Finding the right thickness of a film with (10-10) faces for a target surface energy in Ta2AlC (P6_3/mmc)

Using r2SCAN in the unnamed code, I looked for the thickness of a film with (10-10) faces at which the surface energy of Ta2AlC (P6_3/mmc) equals 2.86 J/m² to within 0.02 J/m². I could only run the calculations at 5.3, 8, 10.6 and 13.3 Å, so the answer has to come from those settings.

The first calculation, at 10.6 Å, comes out at 3.17 J/m². Too high, but a single run does not show which way the value moves. A second run at 8 Å gives 3.11 J/m². I moved the right way but fell short, so next came 5.3 Å, which gives 2.85 J/m². That result lies within the tolerance, so three runs were all it took.